For SiCO4 (Cmmm), we search for the pressure that yields a lattice parameter c of 2.4172 Å within 0.0008 Å, running PBE+D3(BJ) calculations in VASP 6.6.1. Runs are available at 0, 1, 2 and 3 GPa and at no other settings.

A first run at 0 GPa returns 2.4122 Å. With the first run at the edge of the range and its value too low, every remaining candidate lies on one side. The search turns to 2 GPa and obtains 2.4222 Å. The linear estimate from the last two runs points to about 1.0 GPa. We run the nearest available setting, 1 GPa, and obtain 2.4171 Å. This is within the tolerance of the target value, so the search ends.

The next table sets out each of these runs in the order in which they were performed.

```
pressure (GPa)   c (Å)
0               2.4122
2               2.4222
1               2.4171
```